# Finding a crystal with a given mean nearest-neighbour distance among crystals that contain indium

The question is which of 10 crystals that contain indium reaches a mean nearest-neighbour distance of 2.391 Å, to within 0.020 Å. Each candidate is calculated separately with PBEsol, using VASP.

The table below lists the mean atomic mass of each candidate, which is already known.

```
candidate     structure  mean atomic mass (u)
In3SbAsN             Cm                    93
GaInAs2          Pmn2_1                    84
In3AsO6              R3                    52
Ta6InSn            Pm-3                   165
Y2Sc2InN5            P1                    45
In4Bi3Sb          P-43m                   151
ScGaInN3           P3m1                    45
In3B3AsN5            Cm                    43
Ga3In3Sb2As4         Pm                    91
Ba2NbInO6        P4/mmm                    58
```

Earlier results for crystals that contain indium show that those with a higher mean atomic mass mostly have a larger mean nearest-neighbour distance. This rule guides the choice of the next candidate. The first candidate is In3B3AsN5. Its mean nearest-neighbour distance comes out as 1.720 Å. To raise the result, we choose a higher mean atomic mass. The candidate In4Bi3Sb (151 u) gives 2.868 Å. From the last two results, a straight line points to a mean atomic mass near 106 u. In3SbAsN is nearest among those left, with 93 u, and gives 2.390 Å. This matches the target of 2.391 Å within the tolerance, so this crystal is the one we are looking for.